Finding the strain along [001] under uniaxial stress that gives Co2MoB4 (Immm) a chosen volume per atom

At what strain along [001] under uniaxial stress does the volume per atom of Co2MoB4 (Immm) come to 7.82 Å³, give or take 0.01 Å³? This search answers the question with LDA calculations run in CP2K. Runs are available at -3, -2, -1 and 0 % and at no other settings.

A first calculation at 0 % returns 7.86 Å³. The value obtained so far is too high. Since stretching a crystal usually gives it more volume, the next run uses -1 %, which gives 7.82 Å³. That is within the tolerance, and the search stops here, after two runs in total.